## Tuning the volume per atom of Zr2HfTiO8 (P-1) by biaxial strain in the (001) plane

The volume per atom of Zr2HfTiO8 (P-1) is to be brought to 12.27 Å³, within 0.04 Å³, by choosing the biaxial strain in the (001) plane. The calculations use SIESTA 5.4.2 with PBEsol. Calculations can be done at -3, -1.5, 0, +1.5 and +3 % and at no other setting.

At 0 %, the first run gives 12.05 Å³.
It is known that stretching a crystal usually gives it more volume. With the current value too low, the search continues at +3 %, which yields 12.48 Å³.
By a linear estimate from the last two runs, the target lies at about +1.5 %. The next run is at +1.5 %, the nearest available setting, and gives 12.26 Å³.
This is within the tolerance, and the search ends.

The following table gives each of these runs in order of execution.

```
strain (%)  volume per atom (Å³)
0                          12.05
3                          12.48
1.5                        12.26
```